We want the minimum direct gap of KBr (rock salt) to come to 5.9 eV, within 0.1 eV, and ask which pressure achieves this. The answer comes from r2SCAN+D3(BJ) calculations in GPAW. We can carry out runs at 0, 1.5, 3 and 6 GPa and at no other settings.

At 0 GPa, the starting point, the result is 5.2 eV.

Starting at an end of the range gave a value that was too low. That leaves a single direction to search in, and the next choice is 1.5 GPa. It yields 5.4 eV.

A straight line through the last two runs reaches the target at about 5.2 GPa. The nearest setting available is 6 GPa, which gives 5.9 eV.

This is within the tolerance, and the search ends here after three runs.